Candidates come from a set of 9 crystals of three elements, and PET-MAD-S 1.6 calculations in UPET give the mean nearest-neighbour distance of each in turn until one reaches 2.1482 Å, within 0.0300 Å. We already know the mean atomic mass of each candidate. The values follow.

| candidate | structure | mean atomic mass (u) |
|---|---|---|
| Ag12Sn3Sb | Fmm2 | 111 |
| Ga2CdSe4 | I-4 | 81 |
| TaVS5 | I4mm | 56 |
| CuHgPt2 | Heusler | 164 |
| NbWO4 | Cmmm | 57 |
| MgAl2O4 | spinel | 20 |
| SrZrN2 | R-3m | 52 |
| TaVO5 | P2_1/m | 45 |
| WMo3N4 | C2/m | 66 |

For crystals of three elements, earlier results indicate that the mean atomic mass and the mean nearest-neighbour distance mostly rise together. The search therefore picks candidates by their mean atomic mass.

We start with TaVO5, which gives 1.7864 Å. The result lies below the target. We move to a higher mean atomic mass and take Ga2CdSe4 (81 u), which yields 2.4582 Å. A straight line through the last two results puts the target at a mean atomic mass of about 64 u. Of the remaining candidates, WMo3N4 comes nearest (66 u) and gives 2.1568 Å. This meets the target of 2.1482 Å, and the search stops after three runs.